Finding the share of Zn replaced by Hg at which ZnS (zinc blende) reaches a target mean nearest-neighbour distance

The question is at which share of Zn replaced by Hg the mean nearest-neighbour distance of ZnS (zinc blende) reaches 2.46 Å, within 0.01 Å. We answer it with PBE calculations in GPAW. Only 0, 25, 50, 75 and 100 % are possible settings for a run here.

The first run, at 25 %, gives 2.40 Å.

Too low, and with a single point the direction is unclear. A second run at 50 % gives 2.43 Å.

Drawing a line through the last two points puts the target near 75 %. We take 75 %, the closest option, and get 2.46 Å.

The result matches 2.46 Å within the tolerance, which ends the search after three runs.

The following table puts the runs described above side by side, in the sequence they were made.

```
share replaced (%)  mean nearest-neighbour distance (Å)
25                                                 2.40
50                                                 2.43
75                                                 2.46
```